In this exercise, we look for the thickness of a film with (11-20) faces at which GaAgBrN (R3m) has an electron affinity of 4.86 eV, to within 0.01 eV. The calculations use PBEsol in VASP. The settings you can choose from are 5, 6.7, 8.3 and 10 Å, and nothing in between can be run.

We start at 10 Å and get 5.54 eV.

Our first run sat at the end of the range of settings, and its value came out too high. Only settings on one side remain, so we try 6.7 Å next, which gives 4.87 eV.

This is within the tolerance, so the search ends here.